The task is to find, among 10 crystals that contain sulfur, a crystal whose Young's modulus is 48.0 GPa within 0.8 GPa. Each candidate is calculated in turn with SevenNet-l3i5+D3(BJ), using SevenNet. The volume per atom of every candidate is already known from earlier calculations. The table lists these values.

| candidate | structure | volume per atom (Å³) |
|---|---|---|
| Zn7HgSe2S6 | Cm | 21.1 |
| InBi2SbTe4S2 | Pm | 29.0 |
| Bi2S3 | R-3m | 25.1 |
| Hf3PtS8 | P2/m | 20.7 |
| Mg3Cd3Se2S4 | Cm | 19.6 |
| Hf2PS2Cl | Pm | 22.0 |
| Sb2S3 | R-3m | 23.0 |
| HfS2 | P6_3mc | 21.9 |
| WMo3Te2S6 | Pm | 19.0 |
| Al2SeS | R3m | 22.7 |

The choice of candidate rests on a trend from earlier results for crystals that contain sulfur. Those with a larger volume per atom mostly show a lower Young's modulus.

The calculation for WMo3Te2S6, the first candidate, gives 54.5 GPa.

Above the target: the next choice is Hf3PtS8, with a larger volume per atom of 20.7 Å³, giving 61.0 GPa.

For Hf3PtS8, the result lies further from the target than before. This shows that the volume per atom does not determine everything. We are above the target. So we look for a larger volume per atom. Sb2S3, at 23.0 Å³, gives 56.6 GPa.

This is too high, so the next candidate has a larger volume per atom: Bi2S3, at 25.1 Å³. It gives 48.5 GPa.

With 48.5 GPa, Bi2S3 meets the target after four runs.